# Selection from crystals that contain potassium by formation energy

A crystal with a formation energy of -2.342 eV/atom, within 0.100 eV/atom, was sought among 13 crystals that contain potassium. The formation energy was calculated for one candidate after another with PBEsol in Quantum ESPRESSO 7.5. From earlier calculations, the following values of volume per atom are available for the candidates:

\begin{tabular}{lrr}
\hline
candidate & structure & volume per atom (Å³) \\
\hline
KBaF3 & cubic perovskite & 19.80 \\
Rb2K2ZnP2 & R3m & 35.00 \\
KLaTi2O6 & Fm-3m & 11.69 \\
K5BrCl4 & R-3m & 31.29 \\
Cs5KTe2H2 & I4/mmm & 37.18 \\
K2LiMnF6 & Fm-3m & 12.65 \\
KCdSb & P6\_3mc & 38.11 \\
K3Nb3B2O12 & P-62m & 13.10 \\
CsKPdF6 & F-43m & 18.17 \\
K2IBrO6 & R3m & 16.95 \\
KIn9Co2 & P6/mmm & 22.85 \\
CsKSn2P2 & P3m1 & 30.65 \\
K3TaNb2O9 & Cm & 12.76 \\
\hline
\end{tabular}

For crystals that contain potassium, a larger volume per atom has been found in earlier results to go mostly with a higher formation energy. The choice was guided by this.

For K2IBrO6, the first candidate, the formation energy came out as -0.878 eV/atom. To bring the result down, KLaTi2O6 was taken next, as its volume per atom of 11.69 Å³ is smaller. It gave -3.118 eV/atom. A linear estimate from the last two results places the target at a volume per atom of about 13.51 Å³. The nearest remaining candidate is K3Nb3B2O12, at 13.10 Å³, which gave -2.604 eV/atom. Based on the runs so far and the rule that guided them, a volume per atom between 13.10 Å³ and 16.95 Å³ would be required. None of the remaining candidates lies in that interval, so the search has been ended. K3Nb3B2O12 came closest, at -2.604 eV/atom.